Which of 14 crystals that contain gallium has a band gap of 0.61 eV, to within 0.06 eV? Calculations with revTPSS in VASP, one candidate at a time, answer this. Structures were not relaxed in these runs but taken from a prior relaxation with PBEsol.

For every candidate, the mean atomic mass is known in advance and is listed below.

| candidate | structure | mean atomic mass (u) |
|---|---|---|
| GaAlSb2 | R3m | 85.1 |
| AlGa5P3N3 | Cm | 42.5 |
| La2Al3Ga3Pd2Pt2 | P-3m1 | 97.6 |
| Ga4CdAu | Pmn2_1 | 98.0 |
| Zn2Ga2C3 | R3m | 43.7 |
| AlGa2AsP2 | I-4m2 | 50.5 |
| GaInSbAs | R3m | 95.3 |
| GaAgSeS | I2_12_12_1 | 72.2 |
| La2Al3Ga3Pt4 | P6/mmm | 112.4 |
| AlGaIn2As4 | Cm | 78.3 |
| GaIn2B3N6 | Cm | 34.7 |
| AlGaSbP | R3m | 62.4 |
| GaIn2Sb3N6 | Cm | 62.4 |
| TaGaNi3Cu3 | Pmmm | 77.2 |

Among crystals that contain gallium, a higher mean atomic mass has mostly gone with a smaller band gap in earlier results. We use this to choose the next candidate.

For TaGaNi3Cu3, the first candidate, the calculated band gap is 0.00 eV.

The result is too low. Choosing a lower mean atomic mass, we take AlGa2AsP2, whose mean atomic mass is 50.5 u, and get 1.42 eV.

This is above the target, so we move to a crystal with a higher mean atomic mass, namely GaAgSeS (72.2 u), which gives 0.86 eV.

Outcome: no match. The mean atomic mass being sought should lie between 72.2 u and 77.2 u, judging by the results and the rule behind the search, yet no untried candidate has a mean atomic mass in that interval. The best we managed was 0.86 eV, for GaAgSeS.